Search over biaxial strain in the (0001) plane for a target density of Ce2ZrO6 (P-3m1)

For Ce2ZrO6 (P-3m1), the biaxial strain in the (0001) plane is sought at which the density equals 6.70 g/cm³ to within 0.01 g/cm³. The runs were made in GPAW with PBE. Runs are possible at -0.8, 0, +0.8 and +1.6 % and at no other settings.

A first run was made at 0 %, giving 6.75 g/cm³. With the value so far being too high, the search is moved towards +0.8 %, because stretching a crystal usually lowers its density. This run gives 6.70 g/cm³. The tolerance is met, so the search is ended here.